Search over biaxial strain in the (10-10) plane for a target Fermi velocity of PtPb (NiAs type)

Calculations with PBE, performed in CP2K 2026.2, were used to establish at which biaxial strain in the (10-10) plane the Fermi velocity of PtPb (NiAs type) came to 8.54 ×10⁵ m/s within a tolerance of 0.03 ×10⁵ m/s. The calculations used structures that had previously been relaxed with PBEsol. Runs were possible only at the following settings: -1, -0.5, 0, +0.5 and +1 %.

The first run, at 0 %, gave 8.70 ×10⁵ m/s. This was higher than the target. A single result did not show in which direction to move, so the calculation was repeated at −0.5 %, which gave 8.84 ×10⁵ m/s. A linear estimate put the target at approximately +0.57 %. The closest setting that could be used was +0.5 %, where the result was 8.55 ×10⁵ m/s. This value satisfied the tolerance set for the target, and the search finished after three runs in total.